A target mean nearest-neighbour distance among crystals that contain indium

The task is to identify which of 12 crystals that contain indium reaches a mean nearest-neighbour distance of 1.971 Å within 0.030 Å. Calculations with PBEsol in VASP 6.6.1 treat one candidate at a time.

Each candidate's mean atomic mass is known in advance and appears in the following table.

```
candidate,mean atomic mass (u)
In3BiAsP (Imm2),109.9
Al2Ga3InN6 (Pm),38.5
Al4In4AsN7 (P3m1),46.3
Al2In2AsP3 (Fmm2),56.4
InCoAgPd3 (P3m1),100.1
InB3Sb4 (P-43m),79.3
MgZn2InPt2 (Imm2),110.0
GaIn3Sb3N (Amm2),99.2
LiInMoO4 (Cm),40.2
Al2GaIn3As4P2 (Pm),69.1
ScAlIn2O6 (R3),39.8
InAgTeSe (Pc),107.3
```

Within crystals that contain indium, earlier results link a higher mean atomic mass to a larger mean nearest-neighbour distance in most cases. The candidates are chosen accordingly.

1. Starting with GaIn3Sb3N, the mean nearest-neighbour distance is found to be 2.407 Å.
2. To bring the value down, the next candidate is Al2In2AsP3, with a lower mean atomic mass of 56.4 u. Its result is 2.431 Å.
3. Against the rule of thumb, the result for Al2In2AsP3 lies further from the target. The mean atomic mass alone does not determine the outcome, so the search proceeds. Because the result is too high, Al2Ga3InN6 is calculated next. Its mean atomic mass of 38.5 u is lower, and it yields 1.924 Å.
4. The last two results, joined by a straight line, point to a mean atomic mass of about 40.2 u. LiInMoO4, with 40.2 u, is the closest remaining candidate and gives 1.871 Å.
5. The value for LiInMoO4 departs from the expected trend and moves away from the target. This shows that the mean atomic mass is not the sole influence. The search continues. To raise the value, the next candidate is Al4In4AsN7, with a higher mean atomic mass of 46.3 u. Its result is 1.997 Å.

With this result the search for a crystal matching 1.971 Å is complete.